### Search over pressure for the wanted density of Cu (hcp)

For Cu (hcp), we are looking for the pressure that gives a density of 9.375 g/cm³ within 0.020 g/cm³. Each run is a PBEsol calculation in GPAW 26.7.0. We can carry out the calculations at 0, 3, 6 and 9 GPa, and at no other settings.

Starting from 0 GPa, we get 9.203 g/cm³. So far the result is too low. Since pressure raises the density, we moved to 6 GPa next, and that gave 9.519 g/cm³.

From the last two points, a straight line hits the target at roughly 3.3 GPa. The closest setting on offer is 3 GPa, with a result of 9.366 g/cm³. That result falls inside the tolerance, which completes the search.